## Which of the crystals of three elements reaches the wanted Young's modulus

This workflow searches 11 crystals of three elements for one whose Young's modulus equals 18.91 GPa to within 3.00 GPa, calculating candidates one after another with PET-OMat-S+D3(BJ) in UPET.

For each candidate, the mean nearest-neighbour distance is known from previous calculations. The values are as follows.

```json
[
  {"candidate": "CaCdI4", "structure": "C2/m", "mean nearest-neighbour distance (Å)": 3.04},
  {"candidate": "Ge3Sn3N8", "structure": "Imm2", "mean nearest-neighbour distance (Å)": 2.00},
  {"candidate": "GaIn2Sb3", "structure": "I-4m2", "mean nearest-neighbour distance (Å)": 2.75},
  {"candidate": "NbInC2", "structure": "P6_3mc", "mean nearest-neighbour distance (Å)": 2.06},
  {"candidate": "Cd2TeS", "structure": "P3m1", "mean nearest-neighbour distance (Å)": 2.61},
  {"candidate": "LaInSe3", "structure": "Pnma", "mean nearest-neighbour distance (Å)": 2.76},
  {"candidate": "AlInAs2", "structure": "P-4m2", "mean nearest-neighbour distance (Å)": 2.51},
  {"candidate": "InAlSb2", "structure": "P3m1", "mean nearest-neighbour distance (Å)": 2.71},
  {"candidate": "Cd5Te4Se", "structure": "I-4", "mean nearest-neighbour distance (Å)": 2.74},
  {"candidate": "Al4GaAs5", "structure": "R3m", "mean nearest-neighbour distance (Å)": 2.45},
  {"candidate": "As4Se3S3", "structure": "Cm", "mean nearest-neighbour distance (Å)": 2.43}
]
```

Earlier results for crystals of three elements indicate that a larger mean nearest-neighbour distance mostly goes with a lower Young's modulus, and the workflow uses this to choose among the candidates.

The search starts with InAlSb2, and the calculation gives 53.11 GPa. This is too high, so the next candidate should have a larger mean nearest-neighbour distance. The choice is GaIn2Sb3, whose mean nearest-neighbour distance is 2.75 Å, and it gives 53.35 GPa. For GaIn2Sb3 the value moved away from the target, which the rule of thumb did not predict. The mean nearest-neighbour distance therefore does not decide the outcome alone, and the search continues. With the last result too high, LaInSe3 is chosen next for its larger mean nearest-neighbour distance of 2.76 Å. Its calculation gives 52.53 GPa. Since the result lies above the target, a crystal with a larger mean nearest-neighbour distance is taken next: CaCdI4, at 3.04 Å, which gives 17.12 GPa. The result matches the target of 18.91 GPa within the tolerance, so the search stops with this crystal.